We want the pressure at which Ga2SbN (P3m1) has a volume per atom of 16.3 Å³. A deviation of up to 0.2 Å³ is acceptable. The calculations use LDA in CP2K 2026.2. Only the settings 0, 5, 10 and 15 GPa are available for the calculations.

The first run is at 0 GPa. It gives 18.5 Å³. The value so far is too high. We know that pressure lowers the volume per atom. This tells us which side to search. The next setting is 5 GPa, and it gives 17.0 Å³. That step was in the right direction, but too short. The next run is at 15 GPa. It yields 15.5 Å³. A linear estimate from the last two runs gives about 9.7 GPa. The nearest setting we can use is 10 GPa. There the value is 16.2 Å³. That is close enough to 16.3 Å³. No further run is needed.

The table that follows repeats each run described above. The runs are given in the order in which they were made.

```
pressure (GPa)  volume per atom (Å³)
0                               18.5
5                               17.0
15                              15.5
10                              16.2
```